The task is to find the biaxial strain in the (110) plane that gives LaZn (CsCl type) a density of 6.453 g/cm³ within 0.009 g/cm³. Each run is a PET-OMat-S calculation in UPET. Only -1.5, -1, -0.5 and 0 % are available as settings for the runs.

A first calculation at 0 % returns 6.385 g/cm³. So far the value is too low. The next setting follows from the fact that stretching a crystal usually lowers its density, which points to −0.5 %. Its result is 6.426 g/cm³.

The straight line through the two most recent points crosses the target at about −0.83 %. Running at −1 %, the nearest option, gives 6.469 g/cm³. There is no setting between −1 % and −0.5 %, and the target of 6.453 g/cm³ sits between their results without either being within the tolerance. The closest is −1 %, giving 6.469 g/cm³. A linear estimate for the target is about −0.81 %.